**Finding a chosen density of states near the Fermi level in one of the crystals that contain ruthenium**

The task is to find a crystal with a density of states near the Fermi level of 0.772 states/eV per atom, within 0.020 states/eV per atom, among 11 crystals that contain ruthenium. Calculations run one by one with SCAN in VASP. Geometry relaxation was done separately, using r2SCAN. Known mean atomic mass of each candidate:

| candidate | structure | mean atomic mass (u) |
|---|---|---|
| Pt3Ru5 | P-6m2 | 136.32 |
| TaCo3Ru3W | P4mm | 105.60 |
| Sc2FeRuO6 | C2/m | 34.28 |
| KLaRu2O6 | P4/mmm | 47.61 |
| CoNiRuSi6 | P3m1 | 43.02 |
| TaAlRhRu | P4mm | 102.98 |
| TiRuCN | P6_3mc | 43.74 |
| ZrRuPb2O6 | Fm-3m | 70.27 |
| IrRu3 | P-3m1 | 123.86 |
| NiRuGe4 | R-3m | 75.05 |
| Ru2MoSi6 | I4/mmm | 51.84 |

Guide for this search: among crystals that contain ruthenium, those with a higher mean atomic mass mostly have a higher density of states near the Fermi level. This comes from earlier results. NiRuGe4 is calculated first. It gives 0.453 states/eV per atom. Too low. So the next pick has a higher mean atomic mass. TaCo3Ru3W, with 105.60 u, gives 0.725 states/eV per atom. The result is below the target. IrRu3 has a higher mean atomic mass (123.86 u) and is tried next. It gives 0.762 states/eV per atom. The target was 0.772 states/eV per atom. This crystal meets it. No further candidates are needed.